Which share of In replaced by Al gives GaInAs2 (R3m) a volume per atom of 24.0 Å³, within 0.1 Å³, is the question here, and calculations with PBEsol in GPAW 26.7.0 settle it. We restrict the runs to 0, 25, 50, 75 and 100 %, and no intermediate settings are computed.

We begin at 50 % and obtain 24.2 Å³. The first value is too high, but the way down is not yet clear. A run at 0 % gives 25.5 Å³.

Going the wrong way with the last step, we try 75 % on the other side instead and find 23.6 Å³. The neighbouring settings 50 % and 75 % give results on either side of 24.0 Å³, but neither falls within the tolerance. The closer of the two is 50 %, with 24.2 Å³. A straight line between the two results reaches the target at about 58 %.

For reference, the table below gives the full sequence of runs described so far.

<table>
<tr><th>share replaced (%)</th><th>volume per atom (Å³)</th></tr>
<tr><td>50</td><td>24.2</td></tr>
<tr><td>0</td><td>25.5</td></tr>
<tr><td>75</td><td>23.6</td></tr>
</table>